Matching a chosen minimum optical phonon frequency within a set of crystals of space group P3m1

We want to find, among 14 crystals of space group P3m1, one with a minimum optical phonon frequency of 46 cm⁻¹ give or take 3 cm⁻¹. Each candidate is calculated in turn using SevenNet with SevenNet-0. Earlier calculations give the bulk modulus of all candidates, collected in the following table.

```
candidate   bulk modulus (GPa)
AlTlAsP                  58.71
AlGa2AsP2                74.03
Ag2AuSn                  67.64
ZnCd2HgS4                53.71
ZrHfTiN3                269.78
Cu7HgTe2S6               72.04
InBP2                    72.04
La2LuY3O9               129.35
MgMn5Se3S3               51.73
ZnCdO2                  106.58
Nb2WCN2                 268.19
Sc3Al2InN6              149.85
Ti2NbAlC2               167.46
AuSbTe2                  36.32
```

Earlier results for crystals of space group P3m1 show that those with a higher bulk modulus mostly have a higher minimum optical phonon frequency. This guides which candidate to try next. The first candidate is ZrHfTiN3, and its minimum optical phonon frequency comes out at 103 cm⁻¹. The result is above the target. Next is La2LuY3O9, whose bulk modulus is lower at 129.35 GPa, and it comes out at 46 cm⁻¹. The result lies within the tolerance, which makes this crystal the answer.